### Search over strain along [110] under uniaxial stress for a given phonon-limited resistivity at 300 K of YMg (CsCl type)

The aim is to find the strain along [110] under uniaxial stress at which the phonon-limited resistivity at 300 K of YMg (CsCl type) reaches 47.30 μΩ cm, within 0.05 μΩ cm. This is determined from PBEsol calculations in the unnamed code. No runs can be made at settings other than 0, +0.8, +1.6 and +2.4 %.

A first run at +2.4 % yields 46.27 μΩ cm. Starting from an extreme setting gave a value that is too low. That leaves settings on one side only, and the next run, with +0.8 %, gives 46.65 μΩ cm. Continuing in the same direction, the next run is at 0 % and yields 47.33 μΩ cm. With this result the target of 47.30 μΩ cm is met within the tolerance, after three runs in total. Exactly 47.30 μΩ cm would correspond to about +0.035 %, by interpolation between runs.